Using MACE-MPA-0+D3(BJ) in MACE, we search for the pressure at which the density of LaLuO3 (P-3m1) lies within 0.020 g/cm³ of 8.831 g/cm³. Runs are available only at 0, 1.5, 3 and 6 GPa, and no intermediate settings may be used.

The first run, at 0 GPa, gives 8.457 g/cm³. So far the value is too low. Since pressure raises the density, the next setting should lie on the side that corrects this, and we therefore try 1.5 GPa, which gives 8.556 g/cm³. If the last two results are joined by a straight line, the target falls at about 5.7 GPa. We calculate at 6 GPa, the available setting nearest to it, and get 8.842 g/cm³. The result is within the tolerance of the target, so we stop here, having made three runs.

All of the runs described above appear in the following table, kept in their original order.

| pressure (GPa) | density (g/cm³) |
|---|---|
| 0 | 8.457 |
| 1.5 | 8.556 |
| 6 | 8.842 |